Goal: find the biaxial strain in the (001) plane that brings the volume per atom of Ni7Pd (P2/m) to 12.005 Å³, give or take 0.030 Å³. Method: MEAM, code: LAMMPS. Runs are possible only at -1.5, 0, +1.5 and +3 %.

The first run, at 0 %, gives 11.541 Å³. Our last value was too low, and since stretching a crystal usually gives it more volume, we know where to look next. The run at +1.5 % gives 11.773 Å³. The linear estimate from the two latest results is about +3.0 %. At +3 %, the nearest available setting, the result is 11.996 Å³. That is close enough to 12.005 Å³ to count, so the search ends after three runs.

The table below collects every run mentioned so far, kept in the order it was carried out.

```
strain (%)  volume per atom (Å³)
0                         11.541
1.5                       11.773
3                         11.996
```